### YB2 (P6/mmm): adjusting share of Y replaced by Lu to reach a given longitudinal speed of sound

The task in this entry is to find the share of Y replaced by Lu at which the longitudinal speed of sound of YB2 (P6/mmm) comes to 6.64 km/s, with a tolerance of 0.10 km/s. I use PBEsol in VASP. The available settings are limited to 0, 33.3, 66.7 and 100 %. No other settings can be run.

The first run, at 66.7 %, gives 7.08 km/s. Too high. To find the direction I need a second point, and at 100 % I obtain 6.59 km/s. This is within the tolerance, so I stop here.